**Choosing the strain along [1-100] under uniaxial stress for a set effective hole mass in Lu2ScGaO6 (P-6m2)**

The task is to find the strain along [1-100] under uniaxial stress at which Lu2ScGaO6 (P-6m2) has an effective hole mass of 1.347 mₑ, within 0.005 mₑ. The calculations use vdW-DF2 in SIESTA 5.4.2. The geometries come from an earlier relaxation with LDA. Runs are possible only at 0, +1.5, +3 and +4.5 %.

At 0 %, the first calculation gives 1.429 mₑ. At the extreme setting of the first run, the value is too high. This leaves settings on one side only. The search moves to +1.5 %. It gives 1.380 mₑ.

A linear estimate from the last two runs puts the target at about +2.5 %. The closest setting on offer is +3 %. It gives 1.357 mₑ. That moved toward the target but stopped short. A run further on, at +4.5 %, gives 1.333 mₑ. The search ends without a match. Between the neighbouring settings +3 % and +4.5 %, the results bracket 1.347 mₑ. Neither is close enough. The best is +3 %, with 1.357 mₑ. A straight line puts the target at about +3.6 %.